Among 11 crystals of three elements, a crystal with a density of 6.440 g/cm³ (tolerance 0.200 g/cm³) was sought. Each candidate was calculated in turn with PBEsol in VASP.

The table below gives the known mean atomic mass for every candidate.

| candidate | structure | mean atomic mass (u) |
|---|---|---|
| In3AsP2 | P-3m1 | 80.22 |
| MgSiAs2 | P3m1 | 50.56 |
| Ti5C2N3 | C2/m | 30.54 |
| CrWS6 | P4/nmm | 53.52 |
| CuAgSn3 | P3m1 | 105.51 |
| TaNbO5 | P2_1/m | 50.55 |
| HfTiO4 | P2/c | 48.39 |
| Al2SeS | Pmn2_1 | 41.25 |
| ZrTi2O6 | Immm | 31.44 |
| BC2N | P222_1 | 12.21 |
| TaAl3Rh2 | P4mm | 77.95 |

Among crystals of three elements, earlier data showed mean atomic mass and density mostly rising together: a higher mean atomic mass usually meant a higher density. Candidates were picked accordingly. A first calculation for CuAgSn3 returned 7.884 g/cm³. To bring the value down, a lower mean atomic mass was needed. In3AsP2, at 80.22 u, was calculated and returned 6.312 g/cm³. This crystal fulfilled the target, 6.440 g/cm³, and the search ended after two runs.